**Tuning the minimum direct gap of SrSe (rock salt) by pressure**

The task is to find the pressure at which SrSe (rock salt) has a minimum direct gap of 2.433 eV, within 0.020 eV. The runs use WC in Elk. Structures: relaxed first with PBEsol, a separate method. The set of possible settings is fixed. It consists of 0, 2, 4 and 8 GPa.

At 2 GPa, the first run gives 2.531 eV. Too high. A single run cannot tell which way to go. The next run is at 8 GPa: 2.282 eV. From the last two runs, a straight line puts the target at about 4.4 GPa. At 4 GPa the value is 2.446 eV. This lies within the tolerance. The search ends.

The table lists all runs described above, in the order they were made.

| pressure (GPa) | minimum direct gap (eV) |
|---|---|
| 2 | 2.531 |
| 8 | 2.282 |
| 4 | 2.446 |